Which of 12 crystals that contain lutetium has a band gap of 4.474 eV, within 0.200 eV? We calculate the band gap with PBEsol in SIESTA, one candidate at a time.

The mean nearest-neighbour distance of each candidate is known from earlier calculations and is listed in the table below.

```
candidate           mean nearest-neighbour distance (Å)
LuAlO3 (Imma)                                      1.95
Lu2ScGaS6 (P-6m2)                                  2.50
Lu2MgGa (Heusler)                                  3.05
LuCu4Pt (F-43m)                                    2.57
LuScTa2Se8 (Cm)                                    2.51
LuAgO2 (R-3m)                                      2.10
LuGa2InO6 (P-3m1)                                  2.00
LuAuO2 (P6_3/mmc)                                  2.08
LuScSiGeO7 (P1)                                    1.77
BaLu2Ta (P-6m2)                                    3.12
LuAlO3 (P2_1/m)                                    1.98
LuTe (zinc blende)                                 2.87
```

Among crystals that contain lutetium, a larger mean nearest-neighbour distance has mostly gone with a smaller band gap in earlier results. This guides which candidate to try next. LuTe is the first candidate. Its result is 0.000 eV. The result lies below the target, so we pick LuScSiGeO7, whose mean nearest-neighbour distance of 1.77 Å is smaller. Its result is 4.407 eV. This crystal therefore meets the target of 4.474 eV, and the search is complete.